## Searching among crystals that contain calcium for a crystal with a chosen elastic constant C44

The aim is to find which of 10 crystals that contain calcium has an elastic constant C44 of 11 GPa, within 2 GPa, calculating one candidate at a time with SevenNet-l3i5 in SevenNet. Each candidate's volume per atom, taken from earlier calculations, appears in the following table.

<table>
<tr><th>candidate</th><th>structure</th><th>volume per atom (Å³)</th></tr>
<tr><td>CaZrPd2Sn2</td><td>R3m</td><td>23.73</td></tr>
<tr><td>Na3CaBiSe4</td><td>P-43m</td><td>32.93</td></tr>
<tr><td>CaHf2SnO6</td><td>P4/mmm</td><td>14.01</td></tr>
<tr><td>CaZrO3</td><td>P4mm</td><td>14.86</td></tr>
<tr><td>Ca2MgZn3O6</td><td>R3</td><td>13.99</td></tr>
<tr><td>Ca3AsN</td><td>Pm-3m</td><td>21.68</td></tr>
<tr><td>Na2Ca6BiSbO12</td><td>R-3</td><td>13.94</td></tr>
<tr><td>BaCaHf2O6</td><td>P4/mmm</td><td>14.32</td></tr>
<tr><td>Ca2TiVO6</td><td>P4/mmm</td><td>11.58</td></tr>
<tr><td>BaCaRu2O6</td><td>P4/mmm</td><td>12.72</td></tr>
</table>

Guiding the choice is a rule from earlier results for crystals that contain calcium: as volume per atom rises, elastic constant C44 mostly falls.

A first calculation on BaCaRu2O6 yields 51 GPa. Since the result is above the target, CaZrPd2Sn2 is chosen next for its larger volume per atom of 23.73 Å³. Its result is 22 GPa. Since the result is too high, Na3CaBiSe4 is chosen next for its larger volume per atom of 32.93 Å³, and it gives 5 GPa. With three runs completed, the search comes to an end without finding the wanted crystal. Both the results and the rule behind the search point to a volume per atom between 23.73 Å³ and 32.93 Å³. Among the candidates not yet computed, none has a value in that interval. The best result remains Na3CaBiSe4's, with 5 GPa.